Using PBEsol in CP2K 2026.2, we calculate the band gap of 9 crystals of space group P-42m one after the other until one of them comes within 0.100 eV of 3.389 eV.

Earlier calculations provide the formation energy of every candidate, as summarized in the following table.

| candidate | formation energy (eV/atom) |
|---|---|
| Al2GaInN4 | -0.8544 |
| GeSnC6 | 1.2836 |
| Al2GaInP4 | -0.4402 |
| Si6GeSn | 0.0977 |
| GeSnPb6 | 0.2764 |
| Zr2HfTiO8 | -3.4664 |
| Al2GaInSb4 | -0.0921 |
| BaLi2I4 | -1.5420 |
| YAlGa2N4 | -0.9354 |

In crystals of space group P-42m, as earlier results show, the band gap mostly decreases as the formation energy becomes higher. This served as our guide in the search. We start with Al2GaInP4, which gives 1.392 eV. Since the value is too low, the next choice is BaLi2I4, with a lower formation energy of -1.5420 eV/atom. Its result is 3.346 eV. This is the crystal we were looking for, so the search ends here.